A survey of crystals of space group I4/mcm in pursuit of a target band gap

Among 13 crystals of space group I4/mcm, the search is for a crystal with a band gap of 4.901 eV, allowing 0.200 eV. Each candidate's band gap is computed in turn with HSE06@PBE in GPAW 26.7.0. Before these calculations, the structures were relaxed with a different method, PBEsol. The candidates are listed below together with their mean atomic mass, which is known beforehand.

| candidate | mean atomic mass (u) |
|---|---|
| KAlTe2 | 80.32 |
| NaGaTe2 | 86.98 |
| LuAlO3 | 49.99 |
| InTlTe2 | 143.60 |
| NaGaSe2 | 62.66 |
| SrTaNO2 | 62.91 |
| NaInSe2 | 73.94 |
| AlInO3 | 37.96 |
| NaGaS2 | 39.21 |
| Rb3ZnCl5 | 55.45 |
| CsHF2 | 42.98 |
| Ba3GeO5 | 62.73 |
| Na3ZnCl5 | 34.62 |

In crystals of space group I4/mcm, as earlier calculations show, a higher mean atomic mass mostly coincides with a smaller band gap. The search takes this tendency as its guide. The first calculation, for NaGaTe2, yields 0.660 eV. With the value below the target, Na3ZnCl5 is chosen for its lower mean atomic mass of 34.62 u. Its result is 5.007 eV. With this value close to 4.901 eV, the search has found its crystal after two runs.